We search 10 crystals of space group P3m1 for one with an elastic constant C11 of 356.5 GPa within 10.0 GPa, calculating the elastic constant C11 with r2SCAN+D3(BJ) in the unnamed code for one candidate at a time. We collect the volume per atom of the candidates, taken from earlier calculations, in the following table.

```
candidate,volume per atom (Å³)
GeSeS,21.3
YScAlN3,11.3
Al3AsP2,21.0
In4TeSeS2,29.4
Al4TeSeS2,24.7
Mo4TeS7,18.7
YScGaN3,11.6
ScGaN2,12.7
Al4Se3S,24.1
W4TeS7,18.8
```

The choice follows a trend from earlier results for crystals of space group P3m1: those with a larger volume per atom mostly show a lower elastic constant C11.

A first calculation for Al3AsP2 gives 163.6 GPa. Since the result is too low, the next candidate has a smaller volume per atom. For YScAlN3 (11.3 Å³), we obtain 383.5 GPa. A linear estimate from the last two points suggests a volume per atom near 12.5 Å³. The closest remaining candidate is ScGaN2, at 12.7 Å³, giving 270.7 GPa. The straight line through the last two results meets the target at a volume per atom of about 11.6 Å³, so YScGaN3, with 11.6 Å³, comes next. It gives 360.3 GPa. This crystal is the one sought, and the search ends.